Our aim was to identify, among 15 crystals of space group P-4m2 that contain sulfur, a crystal with a band gap of 3.995 eV to within 0.090 eV. Each candidate's band gap was calculated in turn with PBE0@PBE in GPAW. We took the crystal structures as relaxed earlier with PBEsol. We started from the known mean atomic mass of all candidates, given in the table below.

| candidate | mean atomic mass (u) |
|---|---|
| Be2TeS | 44.42 |
| Mg2SeS | 39.91 |
| ZnCd2HgS4 | 77.38 |
| MgHgS2 | 72.25 |
| CdZnS2 | 60.48 |
| Cd2TeS | 96.12 |
| KLiH2S2 | 18.70 |
| MgCdS2 | 50.21 |
| Zn6SeS5 | 52.63 |
| ZrSO | 46.43 |
| LiGaS2 | 35.20 |
| Zn2SeS | 60.45 |
| Zn6Te4SeS | 84.48 |
| Be2SeS | 32.26 |
| ZnHgS2 | 82.52 |

Among crystals of space group P-4m2 that contain sulfur, a higher mean atomic mass has generally gone together with a smaller band gap in earlier results, so the search was steered accordingly. For ZnHgS2, the first candidate, the band gap turned out to be 2.261 eV. With the value below the target, we moved to LiGaS2, whose mean atomic mass of 35.20 u is lower, and found 4.014 eV. This is the crystal that was sought, so the search ended here after two runs.